The aim is to find the share of Se replaced by Te at which the volume per atom of InCuSeS (P1) equals 23.03 Å³ to within 0.10 Å³. Calculations were performed with PET-OMat-S+D3(BJ) in UPET. Calculations are available only at 0, 25, 50, 75 and 100 %.

The search starts at 50 %, with a result of 23.75 Å³. The result lies above the target. A second run at 25 %, needed to establish the direction, gives 23.10 Å³. With this result inside the tolerance, the search is complete. It required two runs.